Here we search 15 crystals of 5 elements for a band gap of 0.8 eV within 0.1 eV. We run HSEsol calculations in VASP 6.6.1, one candidate after the other. Before these calculations, the structures had been relaxed with PBE, which is not the method used for the values here. The mean atomic mass of all candidates is known beforehand and is given in the table.

```
candidate      structure  mean atomic mass (u)
ScAlGaInO6            R3                 35.25
ScGaSb2Te5Se          Pm                107.52
BaZrSnPbO6         F-43m                 65.05
SrTiSnPbO6        P4/nmm                 55.74
AlGa2In3As4P2       C222                 72.71
NaLiHfWO6             R3                 48.83
NaLiTaNbO6            C2                 39.98
Na12CuAgAu2O8       Amm2                 40.38
CsCrAsPTe7            P1                107.64
BaSrTiSnO6         F-43m                 48.75
YScAlInN4             Cm                 41.46
ScAlGaBN4           Aem2                 26.06
YSc2Al2InN6           C2                 35.97
TiSi2GeN4O2           P1                 26.47
Na2LiGa3Se3S3       P31c                 49.60
```

Earlier results for crystals of 5 elements show that those with a higher mean atomic mass mostly have a smaller band gap. We use this to guide the choice.

1. We start with TiSi2GeN4O2. Its band gap is 4.0 eV.
2. Since we are above the target, we move to a higher mean atomic mass. The candidate is AlGa2In3As4P2 (72.71 u), and it gives 1.0 eV.
3. That is too high, so we turn to a crystal with a higher mean atomic mass: ScGaSb2Te5Se, with 107.52 u. It gives 1.1 eV.
4. With ScGaSb2Te5Se, the result moved away from the target although the mean atomic mass pointed the other way. We take this into account and go on. To bring the result down, we pick a crystal with a higher mean atomic mass, namely CsCrAsPTe7 at 107.64 u. The calculation gives 0.8 eV.

This crystal meets the target of 0.8 eV within the tolerance, so it is the one we were looking for. The search took four runs.